Searching crystals that contain caesium for a given volume per atom

Here the question is which of 12 crystals that contain caesium has a volume per atom of 41.577 Å³, within 0.600 Å³. To answer it, I calculate the volume per atom with r2SCAN in the unnamed plane-wave code, one crystal at a time. The table below gives the mean atomic mass of each candidate, which is known in advance.

| candidate | structure | mean atomic mass (u) |
|---|---|---|
| Cs2CuPBr6 | P4/mmm | 83.98 |
| Cs2Se | P6_3/mmc | 114.93 |
| CsCoCl3 | P6_3/mmc | 59.64 |
| Cs3RbPb4Br12 | Pm | 113.59 |
| CsVI3 | P6_3/mmc | 112.91 |
| CsSN | Amm2 | 59.66 |
| Cs2GePbBr6 | Fm-3m | 102.51 |
| CsSnP | P4/nmm | 94.20 |
| CsMgBi | P4/nmm | 122.06 |
| CsRbCuBr4 | I-4m2 | 85.93 |
| CsSnCl3 | Pnma | 71.59 |
| Cs2Te | P6_3/mmc | 131.14 |

For crystals that contain caesium, earlier results suggest that the volume per atom is mostly larger where the mean atomic mass is higher. I let this guide the search.

First I calculate CsSnCl3, which gives 32.535 Å³. To bring the value up, I go to a crystal with a higher mean atomic mass: CsVI3 (112.91 u). It gives 40.590 Å³. Fitting a straight line through the two latest results, I estimate a mean atomic mass of about 117.97 u. No remaining crystal is closer than Cs2Se, with 114.93 u, which gives 41.801 Å³. So this is the crystal the search was after, and I stop here.